Dependence of the in-plane stress of TiSiC2 (P-4m2) on the biaxial strain in the (110) plane

The question here is which biaxial strain in the (110) plane gives TiSiC2 (P-4m2) an in-plane stress of -4.04 GPa, within 0.40 GPa. It is answered by a series of PET-OMat-S calculations in UPET. Calculations are available only at the settings -2, -1, +1 and +2 %.

The initial run is made at -1 % and gives -1.82 GPa. The value so far is too high. Since more stretching needs more tensile stress, the next run used -2 %, which gave -3.94 GPa. This meets the target of -4.04 GPa within the tolerance, and the search concludes after two runs.